The target is a minimum optical phonon frequency of 56.00 cm⁻¹ ± 2.00 cm⁻¹ for TaGa (Cmmm). The strain along [010] under uniaxial stress is varied, and each setting is evaluated with PBE in GPAW 26.7.0. Only the settings -3, -1.5, 0 and +1.5 % can be used for the runs.

Starting at 0 % gave 42.28 cm⁻¹. A value below the target was obtained, and one run alone gives no direction, so -3 % was tried next, with the result 68.32 cm⁻¹. Joining the last two results by a straight line puts the target at roughly -1.6 %. At -1.5 %, the nearest available setting, the result was 57.25 cm⁻¹. The target of 56.00 cm⁻¹ is thereby met within the tolerance, and the search was stopped.